Searching crystals that contain molybdenum for a target formation energy

Which of 11 crystals that contain molybdenum has a formation energy of -2.092 eV/atom, within 0.060 eV/atom? To find out, we calculate the formation energy with PBEsol in SIESTA for one candidate after another. For each candidate, the mean nearest-neighbour distance from earlier calculations is as follows.

| candidate | mean nearest-neighbour distance (Å) |
|---|---|
| TaMo3C4 (Pm-3m) | 2.1841 |
| TaMoN2 (P-3m1) | 2.1894 |
| TiMoN2 (P-6m2) | 2.1416 |
| HfMoS3 (P2_1/m) | 2.4519 |
| MoN (P6_3/mmc) | 2.1516 |
| NbMoAs4 (Cm) | 2.5920 |
| TiMoPb2O6 (Fm-3m) | 2.1431 |
| TiMo2SnSe8 (C2/m) | 2.5593 |
| TaWMo (Fmm2) | 2.7188 |
| VMoP2 (Imm2) | 2.4025 |
| Ru3Mo (P-6m2) | 2.6578 |

The choice is guided by what earlier results show for crystals that contain molybdenum: where the mean nearest-neighbour distance is larger, the formation energy is mostly higher as well.

1. We start with Ru3Mo. Its formation energy is 0.044 eV/atom.
2. The value is too high, which points to a smaller mean nearest-neighbour distance. The next choice, TiMoPb2O6 at 2.1431 Å, yields -2.105 eV/atom.

This is the crystal we were looking for, and the search ends here.